Finding the biaxial strain in the (001) plane that gives HfTi3Si4 (Pm) a chosen volume per atom

We want to find the biaxial strain in the (001) plane at which the volume per atom of HfTi3Si4 (Pm) comes to 15.1 Å³, to within 0.1 Å³, and use r2SCAN calculations in VASP 6.6.1 for this purpose. We cannot choose the setting freely, because runs are possible only at -1.5, 0, +1.5 and +3 %.

At 0 %, the starting point, the result is 15.3 Å³. Our current result is too high. We know from physics that stretching a crystal usually gives it more volume. This points to −1.5 % as the next setting, and the calculation gives 15.1 Å³. With this value inside the tolerance, the search is complete after two runs.